We look for a crystal among 14 crystals that contain iridium with a net spin moment per atom of 0.22 μB. A result within 0.05 μB counts. Each candidate is calculated on its own with PBE in VASP 6.6.1. For each candidate, the mean nearest-neighbour distance is already known from earlier calculations. The table shows these values.

\begin{tabular}{lrr}
\hline
candidate & structure & mean nearest-neighbour distance (Å) \\
\hline
CoIr & NiAs type & 2.60 \\
Co2IrRu & P4/mmm & 2.59 \\
Al5Co3Ir2 & P-6m2 & 2.58 \\
CoIrW3Mo3 & R3 & 2.53 \\
MgMn2Ir & Ama2 & 2.69 \\
Co3Ir & Cmc2\_1 & 2.52 \\
Sr2PdIrO6 & I4/m & 2.11 \\
Ag3Ir & Pnnm & 2.75 \\
CaIrO3 & Cmcm & 2.09 \\
Ti2IrRuO8 & Cmm2 & 1.95 \\
CoRh2Ir & Pmm2 & 2.66 \\
Fe2NiIr & P3m1 & 2.56 \\
Co2PdIrGe2 & P-6m2 & 2.51 \\
Co2NiIrAs2 & P-62m & 2.38 \\
\hline
\end{tabular}

Among crystals that contain iridium, a larger mean nearest-neighbour distance mostly goes with a larger net spin moment per atom. This is known from earlier results. It guided my choice.

We start with CaIrO3. The result is 0.13 μB. Since the result is too low, we look for a larger mean nearest-neighbour distance. Sr2PdIrO6 has 2.11 Å. Its result is 0.25 μB. This is within the tolerance. So this crystal is the one, found after two runs.